### Choosing among crystals of space group Imm2 that contain phosphorus by density of states near the Fermi level

Which crystal has a density of states near the Fermi level of 0.51 states/eV per atom, within 0.03 states/eV per atom? There are 15 crystals of space group Imm2 that contain phosphorus to choose from. We calculate the density of states near the Fermi level for one at a time, with PBE in VASP 6.6.1.

From earlier calculations, each candidate has a known mean nearest-neighbour distance. The table gives them.

| candidate | mean nearest-neighbour distance (Å) |
|---|---|
| VCrP2 | 2.3517 |
| AlGaSbP3 | 2.4490 |
| Nb2AsP | 2.5651 |
| TaNbMo2P4 | 2.4853 |
| HfMoP2 | 2.5072 |
| TiVP2 | 2.4259 |
| GaSb2AsP2 | 2.5756 |
| In3SbPN | 2.4647 |
| Ga5Bi3P2 | 2.5356 |
| Ta2AsP | 2.5600 |
| Ga3SbPN | 2.2723 |
| Ga3Bi2P | 2.5289 |
| TaNbP2 | 2.5423 |
| Al3SbPN | 2.2275 |
| HfVP2 | 2.4723 |

Among crystals of space group Imm2 that contain phosphorus, a larger mean nearest-neighbour distance mostly goes with a lower density of states near the Fermi level. This is known from earlier results, and it guides our choice.

1. We start with Nb2AsP. The result is 0.18 states/eV per atom.
2. Too low. We move to a smaller mean nearest-neighbour distance and choose TiVP2 (2.4259 Å). This gives 0.92 states/eV per atom.
3. The last two results define a straight line. On it, the target falls at a mean nearest-neighbour distance of about 2.5030 Å. HfMoP2 comes closest, with 2.5072 Å, and gives 0.20 states/eV per atom.
4. Draw a straight line through the last two points. It meets the target near a mean nearest-neighbour distance of 2.4722 Å. The closest remaining candidate is HfVP2 (2.4723 Å). The result is 0.75 states/eV per atom.
5. Fit a straight line to the last two results. The target then lies at a mean nearest-neighbour distance of roughly 2.4875 Å. So we take TaNbMo2P4, whose mean nearest-neighbour distance is 2.4853 Å. It gives 0.49 states/eV per atom.

This crystal meets the target of 0.51 states/eV per atom. We stop after five runs.